We seek the strain along [001] under uniaxial stress at which CuO (P4_2/mmc) has a Fermi velocity of 2.906 ×10⁵ m/s, to within 0.007 ×10⁵ m/s. The answer comes from PBE calculations run in FLEUR. Runs can be carried out at -1.5, -0.75, 0, +0.75 and +1.5 %, and at no other setting.

The initial run is made at -1.5 % and gives 2.978 ×10⁵ m/s. The opening run, at an outermost setting, returned a value above the target. All remaining candidates lie on one side of it. The search continues with 0 %, which gives 2.907 ×10⁵ m/s. With this value the target is reached within the tolerance. The search is complete.